Pressure needed for a chosen minimum direct gap in LiGeBO4 (I-4)

This entry tracks a search for the pressure that brings the minimum direct gap of LiGeBO4 (I-4) to 7.977 eV, within 0.009 eV, using G0W0@PBE calculations in VASP 6.6.1. Be aware that the structures were not relaxed with the same method. The relaxation was done earlier with PBEsol. Calculations are available only at the following settings: 0, 1.5, 3 and 6 GPa.

The first run, at 0 GPa, gives 7.791 eV. The first run sat at one end of the available settings and its value came out too low. That leaves only the settings on one side, so the next run uses 1.5 GPa, which gives 7.843 eV. From the last two runs, a linear estimate places the target at about 5.4 GPa. At 6 GPa, the closest available setting, the result is 7.981 eV. The search is finished: the result lies within the tolerance, reached in three runs.

The runs described in this entry are summarised below, in the order in which they were run.

| pressure (GPa) | minimum direct gap (eV) |
|---|---|
| 0 | 7.791 |
| 1.5 | 7.843 |
| 6 | 7.981 |